Looking among crystals that contain tantalum for a set mean nearest-neighbour distance

The search covers 11 crystals that contain tantalum, looking for a mean nearest-neighbour distance of 1.78 Å give or take 0.02 Å. Each candidate is calculated in turn, with MACE-MPA-0 in MACE.

The mean atomic mass of each candidate is already known and is listed below.

```
candidate,mean atomic mass (u)
HfTaSi (Ima2),129
HfTaPb2O6 (P4/mmm),87
Ta4NbMoC2N4 (P3m1),83
TaNb2PO10 (Pm),40
TaAsS4 (Cmmm),64
TaWSi2 (P4/mmm),105
TaAl4W (Imma),79
TiTaMo2 (C2/m),105
Ta4GeSnC4 (Imm2),96
Ta3Pt3SiGe2 (P-6),145
Ta3CrMo2N6 (P3m1),73
```

Earlier results suggest a rule for crystals that contain tantalum. Those with a higher mean atomic mass mostly show a larger mean nearest-neighbour distance, and the next candidate is picked accordingly.

Starting with TaAl4W, the result is 2.68 Å.

Too high. The next candidate should have a lower mean atomic mass, so TaNb2PO10 (40 u) is tried. It gives 1.77 Å.

This is the crystal in question, and the search ends.